The aim was to find the biaxial strain in the (001) plane at which the density of AlPt3 (Cu3Au type) reached 16.82 g/cm³, within 0.02 g/cm³. This was done with PET-OMat-S calculations in UPET 0.3.1. Runs could be performed only at -1.6, -0.8, 0, +0.8 and +1.6 %.

The first value obtained, at 0 %, was 16.90 g/cm³. Because stretching a crystal usually lowers its density, and the value obtained so far was too high, the appropriate next setting was +0.8 %. It gave 16.81 g/cm³. This met the target within the tolerance, which concluded the search.